Sc2Zn2P2C (P-6m2): setting the density by biaxial strain in the (0001) plane

Using SIESTA 5.4.2 with PBE, runs for Sc2Zn2P2C (P-6m2) at different values of biaxial strain in the (0001) plane are made until the density comes within 0.020 g/cm³ of 4.161 g/cm³. Runs can be done at -3.6, -2.4, -1.2 and 0 % only.

First run at 0 %: 4.039 g/cm³. Result too low at this point. It is known that stretching a crystal usually lowers its density. Following that, -2.4 % was tried and gave 4.211 g/cm³. Drawing a straight line through the two latest results puts the target at about -1.7 %, so -1.2 % is used as the nearest available setting. Result: 4.124 g/cm³. Outcome: nothing within tolerance. Results for the neighbouring settings -2.4 % and -1.2 % lie on either side of 4.161 g/cm³. -1.2 % comes closest with 4.124 g/cm³, and a straight line between the two reaches the target at about -1.7 %.